**Finding the strain along [001] under uniaxial stress that gives SiGe3Sn2N8 (Pm) a chosen volume per atom**

At which strain along [001] under uniaxial stress does the volume per atom of SiGe3Sn2N8 (Pm) reach 13.366 Å³, within 0.010 Å³? Calculations with PET-MAD-S 1.6 in UPET 0.3.1 answer this. Only -2, -1, 0, +1 and +2 % are possible as settings for the runs.

Starting at 0 %, the calculation gives 13.299 Å³. The current result is too low, and stretching a crystal usually gives it more volume. The search therefore continues with +1 %, which gives 13.360 Å³. This result is close enough to the target, so no further run is needed.